Setting the band gap of Ba2TaBiO6 (C2/m) by strain along [010] under uniaxial stress

We want the strain along [010] under uniaxial stress at which Ba2TaBiO6 (C2/m) has a band gap of 2.626 eV, give or take 0.020 eV. I used r2SCAN in VASP to find it. Any run would have to use one of -4.5, -3, -1.5 and 0 %.

Starting at 0 %, I got 2.831 eV. My first run sat at the very end of the available settings. Its value came out too high. So the search can only move in one direction. I ran -1.5 % next. The result is 2.739 eV. A linear estimate through the last two runs points to about -3.3 %. -3 % is the nearest setting available, and it gives 2.625 eV. That result meets the target within the tolerance. No further runs are needed.